Search over strain along [110] under uniaxial stress for a chosen band gap of WO3 (P4/ncc)

For WO3 (P4/ncc) we search for the strain along [110] under uniaxial stress that gives a band gap of 1.12 eV within 0.07 eV. Each run is an r2SCAN calculation in the unnamed code. Only -3, -1.5, 0, +1.5 and +3 % are available as settings for a run.

A first calculation at 0 % yields 1.53 eV.

Above target. To learn which way the value moves, we run at +3 % as well and obtain 0.91 eV.

A straight line through the last two runs reaches the target at about +2.0 %. The nearest setting we can use is +1.5 %, and it gives 1.24 eV.

The search ends without a match. The target of 1.12 eV lies between the results for +1.5 % and +3 %, which are neighbouring settings, but neither result is within the tolerance. The closer one is +1.5 %, with 1.24 eV. A straight line between the two results reaches the target at about +2.0 %.